Question: for which biaxial strain in the (0001) plane is the volume per atom of ZnGaAsS (R3m) equal to 21.88 Å³, within 0.05 Å³? I settle it with calculations at the PET-MAD-S 1.6 level in UPET. I can only carry out calculations at -1.6, -0.8, 0, +0.8 and +1.6 % and at no other setting.

My first calculation is at 0 %, and the result is 21.37 Å³. With the value too low, I use the fact that stretching a crystal usually gives it more volume and pick +0.8 % next. This gives 21.62 Å³.

The straight line through the last two runs crosses the target at about +1.63 %. I therefore calculate at +1.6 %, the nearest setting, which yields 21.88 Å³. This is within the tolerance, so the search ends here after three runs.